Which pressure brings InNi3CuAg (P-6m2) to the target volume per atom?

This part looks for the pressure that gives InNi3CuAg (P-6m2) a volume per atom of 13.030 Å³, within 0.040 Å³. All runs use PBEsol in VASP 6.6.1. Calculations are only available at the following settings: 0, 2.5, 5 and 10 GPa.

Our first run is at 0 GPa and gives 13.254 Å³. The value so far is too high. Since pressure lowers the volume per atom, the next setting to try is 5 GPa, which gave 12.867 Å³. The linear estimate from the last two runs is about 2.9 GPa. The nearest setting we can use is 2.5 GPa, and it gives 13.054 Å³. With that, the result is within the tolerance and the search is done.